### Finding the pressure at which Al4In2BiAs4P (P3m1) reaches a target mean nearest-neighbour distance

Calculations with PBEsol in the unnamed code are used to find the pressure that brings the mean nearest-neighbour distance of Al4In2BiAs4P (P3m1) to 2.499 Å, within 0.003 Å. Calculations can be done at 0, 1.5, 3, 4.5 and 6 GPa and at no other setting.

Starting at 3 GPa, the result is 2.460 Å. It is known that pressure usually brings the atoms closer together. With the current value too low, the search continues at 1.5 GPa, which yields 2.478 Å.

The last two runs, joined by a straight line, point to about -0.2 GPa. At 0 GPa, the nearest setting available, the result is 2.497 Å. The result lies close enough to 2.499 Å, so the search stops after three runs.